**The mean nearest-neighbour distance of crystals of three elements: a targeted search**

Among 8 crystals of three elements, we seek one whose mean nearest-neighbour distance equals 1.8385 Å within 0.0700 Å. The mean nearest-neighbour distance is computed with vdW-DF-cx+U in VASP, for a single candidate per run.

Each candidate is listed below with its mean atomic mass, which is known in advance.

```
candidate  structure  mean atomic mass (u)
ZrW2O8         P-3m1                    53
MgZnO2          Cmmm                    30
MgCO3           R-3c                    17
ZnCdO2           R3m                    52
CaCO3           R-3c                    20
ZnCdTe2          R3m                   108
KGdTe2          R-3m                   113
KLuTe2          R-3m                   117
```

For crystals of three elements, earlier results indicate that the mean nearest-neighbour distance is mostly larger when the mean atomic mass is higher. The next candidate is chosen with this in mind. The first calculation, for ZnCdTe2, gives 2.6747 Å. That is too high, so a crystal with a lower mean atomic mass is next: ZrW2O8, with a mean atomic mass of 53 u. It gives 1.8094 Å. That meets the target of 1.8385 Å, so the search stops with this crystal.